# Adjusting pressure to set the lattice parameter a of ZrHfCN (P4/mmm)

The question was at which pressure the lattice parameter a of ZrHfCN (P4/mmm) reached 3.273 Å, within 0.001 Å. It was answered with PBE calculations in CP2K 2026.2. Runs were available for 0, 1.5, 3 and 4.5 GPa, and only for these.

The first run, at 4.5 GPa, gave 3.254 Å. The result up to this point was too low, and pressure usually shortens the lattice parameters. The search accordingly moved to 1.5 GPa, where the value was 3.267 Å. A straight line through the last two runs reached the target at about 0.1 GPa. The nearest available setting was 0 GPa, which gave 3.273 Å. This lay close enough to 3.273 Å, and the search was ended after three runs.